The search looks among 13 crystals that contain silver for one with a maximum zone-centre phonon frequency without LO shift of 176.99 cm⁻¹, within 5.00 cm⁻¹. Each candidate is calculated in turn with PET-OMat-S in UPET.

Each candidate's mean atomic mass is known beforehand, as listed below.

```
candidate        structure  mean atomic mass (u)
TaCuAgPt              Pmmm                 136.9
AlNiAg2              F-43m                  75.4
LiScAg2Cl6           Fm-3m                  48.0
CoAg             CsCl type                  83.4
NiCu2Ag              P-3m1                  73.4
Ag5PdSn2              Pmm2                 110.4
MgAgSb        half-Heusler                  84.6
Sc2TiNbAg4            Pmm2                  82.8
In2Ag2Au3Bi3          C2/m                 166.3
Co2CuAg3Sn2           Amm2                  92.8
AgPd2Ru            Heusler                 105.4
Cs5Ag3                P3m1                 123.5
AgIrW2                Pmm2                 166.9
```

Among crystals that contain silver, a higher mean atomic mass mostly goes with a lower maximum zone-centre phonon frequency without LO shift, according to earlier results. The search made use of this.

The search begins with NiCu2Ag, which gives 262.24 cm⁻¹.

This exceeds the target. Cs5Ag3 is chosen next, since its mean atomic mass of 123.5 u is higher. The result is 82.31 cm⁻¹.

From the last two results, a linear estimate gives a mean atomic mass of about 97.1 u. The next candidate is Co2CuAg3Sn2, with 92.8 u. It gives 190.43 cm⁻¹.

The last two results define a straight line. It reaches the target near a mean atomic mass of 96.6 u. AgPd2Ru, with 105.4 u, is closest. It yields 174.80 cm⁻¹.

This crystal is therefore the one sought.